Screening crystals that contain boron for a wanted value of Debye temperature

Here I look among 9 crystals that contain boron for one with a Debye temperature of 391.06 K within 30.00 K, calculating each candidate in turn with rev-vdW-DF2 in VASP.

For each candidate I already know the volume per atom from earlier calculations:

<table>
<tr><th>candidate</th><th>volume per atom (Å³)</th></tr>
<tr><td>BAs (zinc blende)</td><td>13.88</td></tr>
<tr><td>AlBAsN (Amm2)</td><td>16.46</td></tr>
<tr><td>B3PN2 (Cm)</td><td>9.65</td></tr>
<tr><td>GaBAsN (Amm2)</td><td>16.72</td></tr>
<tr><td>B3AsN2 (Cm)</td><td>10.55</td></tr>
<tr><td>InBAsN (Amm2)</td><td>19.79</td></tr>
<tr><td>BP (wurtzite)</td><td>11.69</td></tr>
<tr><td>BP (zinc blende)</td><td>11.69</td></tr>
<tr><td>BN (zinc blende)</td><td>5.92</td></tr>
</table>

In earlier results for crystals that contain boron, the Debye temperature is mostly lower when the volume per atom is larger. This tells me which candidate to try.

My first choice is InBAsN, which gives 262.13 K. Too low. I move to a smaller volume per atom and choose GaBAsN (16.72 Å³), which gives 364.52 K. With this I have found the crystal for the target of 391.06 K after two runs.